# Crystals that contain gallium screened for a target maximum zone-centre phonon frequency without LO shift

The task is to find a crystal among 10 crystals that contain gallium whose maximum zone-centre phonon frequency without LO shift is 211.7 cm⁻¹. A deviation of 20.0 cm⁻¹ is allowed. We calculate one candidate after another with MACE-MPA-0 in MACE. The table below lists the bulk modulus of each candidate from earlier calculations.

```json
[
  {"candidate": "Al5Ga5P2C6", "structure": "P3m1", "bulk modulus (GPa)": 128},
  {"candidate": "YAl3Ga2N6", "structure": "Cm", "bulk modulus (GPa)": 157},
  {"candidate": "GaB2As2P", "structure": "P3m1", "bulk modulus (GPa)": 99},
  {"candidate": "LuGaIn2O6", "structure": "P-6m2", "bulk modulus (GPa)": 153},
  {"candidate": "GaCuTeSe", "structure": "Cc", "bulk modulus (GPa)": 51},
  {"candidate": "NaGa6Pd", "structure": "P4/mmm", "bulk modulus (GPa)": 50},
  {"candidate": "YGaCu2O4", "structure": "P-3m1", "bulk modulus (GPa)": 117},
  {"candidate": "Ga2In3AsP4", "structure": "R3m", "bulk modulus (GPa)": 66},
  {"candidate": "Sc2AlGaP4", "structure": "P3m1", "bulk modulus (GPa)": 67},
  {"candidate": "Ba4TaGaO8", "structure": "C2/m", "bulk modulus (GPa)": 97}
]
```

The choice is guided by earlier results for crystals that contain gallium. In those, the bulk modulus and the maximum zone-centre phonon frequency without LO shift mostly increase together. A higher bulk modulus therefore points to a higher maximum zone-centre phonon frequency without LO shift.

The first calculation is for Al5Ga5P2C6. It gives 708.4 cm⁻¹.

The last result is too high. We therefore try NaGa6Pd, whose bulk modulus of 50 GPa is lower. This gives 207.6 cm⁻¹.

This crystal meets the tolerance. The search ends after two runs.